### On the choice of biaxial strain in the (11-20) plane that gives Zn3CdSe2S2 (R3m) a desired maximum zone-centre phonon frequency without LO shift

Calculations with PBEsol in the unnamed code are used to determine the biaxial strain in the (11-20) plane at which Zn3CdSe2S2 (R3m) attains a maximum zone-centre phonon frequency without LO shift of 338.2 cm⁻¹, to within 1.0 cm⁻¹. Runs are possible at no settings other than -1.2, 0, +1.2 and +2.4 %, so the question can be answered only to within the spacing of this set.

We begin at 0 %, where the calculation gives 330.7 cm⁻¹.

As the result is too low and one run is not enough to tell the direction, we try -1.2 % next, which gives 338.0 cm⁻¹.

With this value inside the tolerance, the search comes to an end.